Selecting one of the crystals that contain yttrium by its effective electron mass

Which of 9 crystals that contain yttrium has an effective electron mass of 0.40 mₑ, within 0.02 mₑ? The effective electron mass is calculated for one candidate at a time, with LAK in VASP. The geometries come from an earlier relaxation with PBEsol.

The table lists the candidates with their band gap. The values come from earlier calculations.

```
candidate         band gap (eV)
YScGaN3 (P3m1)              1.4
LaYGa2O6 (I-42m)            4.3
Y6ScInN8 (P2/m)             1.1
Y2HfSiO7 (Cm)               5.2
Y2GaInN4 (R3m)              1.8
Y2ScGaN4 (C2/m)             1.2
Y2HfGeO7 (Cm)               4.8
YAs3O8 (Cm)                 1.8
YAlO3 (I4/mcm)              4.4
```

For crystals that contain yttrium, earlier results link a larger band gap with a larger effective electron mass in most cases. The choice of the next candidate followed this rule.

The first calculation, for Y6ScInN8, gives 0.30 mₑ. This is too low. A crystal with a larger band gap is next. This is Y2GaInN4, with a band gap of 1.8 eV. It gives 0.40 mₑ. This is the crystal that was looked for. No further crystals were checked.